### Strain along [1-100] under uniaxial stress as a control on the volume per atom of SrIn2 (P6_3/mmc)

This section traces a search for the strain along [1-100] under uniaxial stress at which the volume per atom of SrIn2 (P6_3/mmc) equals 30.717 Å³, within 0.030 Å³, based on PBE calculations performed in VASP 6.6.1. Calculations are available only at the following settings: -2, -1, 0, +1 and +2 %.

Starting at +2 %, the result is 30.865 Å³.

The current value is too high, and the physics offers a clear guide here: stretching a crystal usually gives it more volume. Following this, the search turns to +1 %, where the value is 30.709 Å³.

This meets the target of 30.717 Å³ within the tolerance, which concludes the search after two runs.

Between the calculated points, exactly 30.717 Å³ corresponds to roughly +1.05 %.